### Strain along [111] under uniaxial stress needed for a given minimum optical phonon frequency in CeO2 (fluorite)

Calculations with PBE, run in VASP 6.6.1, were used to find the strain along [111] under uniaxial stress that brings the minimum optical phonon frequency of CeO2 (fluorite) to 239.2 cm⁻¹, allowing a deviation of 1.0 cm⁻¹. Calculations for this entry are available only at 0, +1.5, +3 and +4.5 %.

At 0 %, the starting point, the calculation yields 256.4 cm⁻¹.
Too high at the extreme setting, so the next run moves inward. At +3 % the result is 239.1 cm⁻¹.
This meets the target of 239.2 cm⁻¹ within the tolerance, and the search is complete.